Question: what share of Mg replaced by Cu gives MgO (rock salt) a lattice parameter a of 4.1974 Å, within 0.0020 Å? The runs below use PBEsol as implemented in VASP. Runs are available at 0, 25, 50, 75 and 100 % and at no other settings.

Run one, at 100 %: 4.1783 Å.

My first run used the setting at one end of the range, and its result came out too low. That leaves only settings on one side, so I ran 75 % next, which gives 4.1829 Å.

The last step went the right way but not far enough, so I go on to 50 %. It gives 4.1896 Å.

Drawing a straight line through the last two results puts the target near 21 %. At 25 %, the nearest setting, I obtain 4.1984 Å.

The value is close enough to 4.1974 Å, so I end the search after four runs.